The task is to find the share of Ga replaced by Al at which Ga3Se2S (single layer) has a lattice parameter b of 18.889 Å, to within 0.007 Å. Calculations with LDA, run in CP2K 2026.2, are used for this. The setting can take only the values 0, 33.3, 66.7, 83.3 and 100 %, and each run uses one of these.

We begin at 0 %, which yields 18.977 Å. An extreme setting was used first, and the value it produced is above the target. Because no setting lies further out, the search proceeds inward to 66.7 %, which gives 18.893 Å. Since this value is within the tolerance, no further run is needed. In total, the search took two runs.